## Finding the strain along the line at right angles to a shortest lattice vector under uniaxial stress that gives WMoS4 (single layer) a wanted minimum direct gap

The task: find the strain along the line at right angles to a shortest lattice vector under uniaxial stress at which WMoS4 (single layer) has a minimum direct gap of 1.674 eV, to within 0.008 eV. Each run is a GFN1-xTB calculation in tblite 0.8.0. The choice is limited to -1.5, -0.75, 0, +0.75 and +1.5 %, the only settings at which runs can be made.

A first run at 0 % gives 1.756 eV.

Too high. To learn which way to move, we run a second time at -0.75 % and get 1.796 eV.

A linear estimate from the last two runs points to about +1.54 %, so we run at +1.5 %, the closest setting, and get 1.673 eV.

That is close enough to the target of 1.674 eV, and we are done after three runs.